The minimum direct gap of crystals of three elements and the choice of a crystal

The search covers 11 crystals of three elements, with a minimum direct gap of 1.29 eV, within 0.10 eV, as the aim. One candidate at a time is calculated with GLLB-SC in GPAW. All structures used here had previously been relaxed with rev-vdW-DF2.

Already known for each candidate is the mean atomic mass, listed as follows.

```json
[
  {"candidate": "ScB7N8 (Amm2)", "mean atomic mass (u)": 14.5},
  {"candidate": "CdPbSe2 (R3m)", "mean atomic mass (u)": 119.4},
  {"candidate": "GeSnS2 (Pmn2_1)", "mean atomic mass (u)": 63.9},
  {"candidate": "Mo2Te3S (P3m1)", "mean atomic mass (u)": 101.1},
  {"candidate": "ZnPbS2 (R3m)", "mean atomic mass (u)": 84.2},
  {"candidate": "Ge8Se7S (Pm)", "mean atomic mass (u)": 72.9},
  {"candidate": "Mo4Te5Se3 (P3m1)", "mean atomic mass (u)": 104.9},
  {"candidate": "Mo2Se3S (P3m1)", "mean atomic mass (u)": 76.8},
  {"candidate": "CdSnO2 (Aem2)", "mean atomic mass (u)": 65.8},
  {"candidate": "GaIn3Se4 (P3m1)", "mean atomic mass (u)": 91.3},
  {"candidate": "ZnPbO2 (P4mm)", "mean atomic mass (u)": 76.1}
]
```

The choice is guided by earlier results for crystals of three elements, in which the minimum direct gap is mostly smaller where the mean atomic mass is higher.

The calculation for Mo2Te3S, taken first, yields 0.64 eV. This result is too low, so a crystal with a lower mean atomic mass is taken next: GaIn3Se4, with a mean atomic mass of 91.3 u. It gives 0.87 eV. A straight line through the last two results puts the target at a mean atomic mass of about 73.4 u. Of the crystals left, Ge8Se7S comes nearest, at 72.9 u, and gives 1.34 eV. This crystal matches the target, and the search ends here.